HSE06@PBE calculations in GPAW 26.7.0 are used to find the pressure at which TaNbO5 (C2/m) has a band gap of 3.720 eV, to within 0.004 eV. The crystal structures had been relaxed with r2SCAN before these calculations. Calculations can be done at 0, 2, 4 and 6 GPa only.

Run 1 at 0 GPa yields 3.702 eV. With the first run at one end of the range and its value too low, there is only one direction left to search. 2 GPa comes next and yields 3.722 eV. That lies close enough to the target of 3.720 eV, and the search stops here after two runs.